## Tuning the density of RbH (rock salt) by biaxial strain in the (001) plane

The question is at which biaxial strain in the (001) plane the density of RbH (rock salt) reaches 2.98 g/cm³, within 0.01 g/cm³. Calculations with LDA in SIESTA 5.4.2 answer it. Only the settings -3, -2, -1 and 0 % are available for runs.

The first run, at -2 %, gives 3.04 g/cm³.

The result up to now is too high. The relevant fact is that stretching a crystal usually lowers its density. This points toward -1 %. At -1 % the value is 2.98 g/cm³.

This is close enough to the target. No further runs are needed.